We look for the biaxial strain in the (001) plane at which the in-plane stress of Ba2HfTiO6 (Pmm2) reaches -3.629 GPa, within 0.600 GPa, using MACE-MPA-0 in MACE. We can run at -2, -1, +1 and +2 % only.

At +1 %, the first result is 2.994 GPa.

Next comes -2 %, chosen because more stretching needs more tensile stress and the value so far is too high. This run gives -6.786 GPa.

Drawing a straight line through the last two points puts the target near -1.0 %. We run the closest available setting, -1 %, and get -3.276 GPa.

This lies within the tolerance of the target, so the search ends after three runs.

All runs, in the sequence in which they were carried out, are collected here.

\begin{tabular}{lr}
\hline
strain (\%) & in-plane stress (GPa) \\
\hline
1 & 2.994 \\
-2 & -6.786 \\
-1 & -3.276 \\
\hline
\end{tabular}